Goal: find, among 12 crystals of space group Pmm2, a crystal whose mean nearest-neighbour distance is 3.086 Å give or take 0.020 Å. Method: PET-OMat-S, code: UPET 0.3.1, one crystal per run. The table below lists the mean atomic mass of each candidate, which is already known.

```
candidate    mean atomic mass (u)
Fe8Co4Ni3Pd                  60.3
AlGaInSb3                    96.1
TaNb3Sb2As2                 106.6
Pb6Te3Se2S                  151.3
WMoSiC                       80.0
AlGaInSbAs2                  80.5
Si7Ge                        33.7
Cu3SbP                       68.7
LaInPtSi2                   101.0
AlIn5As4P2                   80.2
Ga2In2SbP3                   73.0
ZnRuB4                       34.9
```

A useful guide for crystals of space group Pmm2: in earlier results, a higher mean atomic mass mostly came with a larger mean nearest-neighbour distance. We choose candidates with this in mind. The first candidate is ZnRuB4. Its mean nearest-neighbour distance comes out as 1.897 Å. Since we fell short, we look for a higher mean atomic mass. Pb6Te3Se2S, at 151.3 u, gives 3.094 Å. The result lies within the tolerance, so this crystal is the one we wanted.